This section describes a search among 13 crystals that contain tantalum for an effective hole mass of 2.0 mₑ, within a tolerance of 0.1 mₑ. Each candidate was calculated in turn with PBE as implemented in CP2K 2026.2. For each candidate, the minimum direct gap is already known from earlier calculations, as listed below.

| candidate | minimum direct gap (eV) |
|---|---|
| TaPb2BiS6 (C2/m) | 0.656 |
| LaScTa2O8 (C2) | 3.737 |
| LuTaO4 (R-3m) | 3.005 |
| YScTa2O8 (P2) | 4.235 |
| Ba2ScTaO6 (P4/mmm) | 1.325 |
| KScTaBiO6 (P4mm) | 2.100 |
| SrLi2Ta2O7 (I4/mmm) | 2.751 |
| Y2TaNbO8 (Immm) | 2.270 |
| ScTa2AlO8 (Imm2) | 2.687 |
| Li2MgTa2O7 (I4/mmm) | 2.884 |
| LuTaO4 (Cmmm) | 2.749 |
| K6TaNbSe8 (R3) | 1.839 |
| Sr2ScTaO6 (P4/mmm) | 1.555 |

For crystals that contain tantalum, earlier results indicate that the effective hole mass is mostly larger where the minimum direct gap is larger. The choice of candidates follows this trend.

1. We started with LuTaO4 (Cmmm), which gives 3.3 mₑ.
2. This is too high, so the next candidate should have a smaller minimum direct gap. We chose Ba2ScTaO6, with a minimum direct gap of 1.325 eV, which gives 1.6 mₑ.
3. The linear estimate based on the last two results is a minimum direct gap of about 1.660 eV. We therefore calculated Sr2ScTaO6, whose minimum direct gap of 1.555 eV is the closest among those left, and obtained 1.5 mₑ.
4. With Sr2ScTaO6, the result went the wrong way, which means the minimum direct gap is not all that counts. We nevertheless continue the search. Since the result is too low, we moved to a larger minimum direct gap and calculated KScTaBiO6 (2.100 eV), obtaining 1.3 mₑ.
5. For KScTaBiO6, the value moved away from the target instead of toward it. Clearly the minimum direct gap is not the only factor, but the search goes on. Since the result is too low, we moved to a larger minimum direct gap and calculated ScTa2AlO8 (2.687 eV), obtaining 2.0 mₑ.

This crystal satisfies the target of 2.0 mₑ, which ends the search.